I searched 8 crystals of space group Cm that contain selenium for one with a band gap of 0.6 eV, allowing 0.1 eV either way. The band gap of each candidate came from a separate PBEsol calculation in Quantum ESPRESSO 7.5. Here is the formation energy of each candidate, taken from earlier calculations:

| candidate | formation energy (eV/atom) |
|---|---|
| ScAl2InSe6 | -0.9007 |
| Ge4TeSeS2 | -0.2025 |
| MgZn3Hg2Se6 | -0.5730 |
| In8CdHgSb8Se2 | -0.1209 |
| MnCdTeSe | -0.2459 |
| CsKSe3 | -0.8020 |
| NbVWSe8 | -0.1694 |
| Cd5PbTeSeS4 | -0.4916 |

For crystals of space group Cm that contain selenium, earlier results suggest a trend: the formation energy and the band gap tend to move in opposite directions, so those with a higher formation energy mostly have a smaller band gap. This guides which one to pick.

1. For the first run I took NbVWSe8, and the result is 0.0 eV.
2. That is too low, so the next candidate should have a lower formation energy: MgZn3Hg2Se6, with a formation energy of -0.5730 eV/atom. It gives 0.3 eV.
3. Too low, so the next choice is a crystal whose formation energy is lower. That is CsKSe3, at -0.8020 eV/atom, and it comes out at 0.6 eV.

That is close enough to 0.6 eV, so the search stops with this crystal.